To find the biaxial strain in the (001) plane that brings the in-plane stress of TaNb3P4 (C2) to -7.5 GPa (tolerance 1.0 GPa), we ran a series of r2SCAN+D3(BJ)-ATM calculations in the unnamed plane-wave code. Only the settings -3, -1.5, +1.5 and +3 % are accessible in the present set of runs.

Our initial setting of +3 % gives 12.0 GPa. At this stage the result was too high. It is known that more stretching needs more tensile stress, so +1.5 % was chosen next, giving 6.5 GPa. Linear estimation from the last two results places the target near -2.3 %, so we ran -3 %, which yields -16.0 GPa. A straight line through the last two runs reaches the target at about -1.3 %. The nearest available setting, -1.5 %, gives -7.5 GPa. The result agrees with the target of -7.5 GPa within the tolerance, so the search stopped here.